**Search for a Debye temperature target among crystals of space group Immm**

This section searches 11 crystals of space group Immm for a Debye temperature of 894.87 K within 20.00 K, calculating one candidate after another with PET-OMAD-S in UPET 0.3.1. The mean atomic mass of each candidate, known beforehand, is given in the table.

```
candidate  mean atomic mass (u)
La3SeS2                   93.30
W3GeO8                    62.68
Pb5SeS4                  124.32
Ca2MgPd2                  63.46
VPt2                     147.03
VPd2                      87.93
HfTa2V2C5                 70.23
TaPd2                    131.26
ScTi2N3                   30.45
NbPd2                    101.92
WMo3Si8                   58.03
```

Among crystals of space group Immm, a higher mean atomic mass has in earlier results mostly gone with a lower Debye temperature. The choice of candidates follows this rule. VPd2 is calculated first. Its Debye temperature is 402.45 K. Since the value lies below the target, ScTi2N3 is chosen for its lower mean atomic mass of 30.45 u. It yields 888.19 K. The tolerance is met, and this crystal is the one looked for. The search took two runs.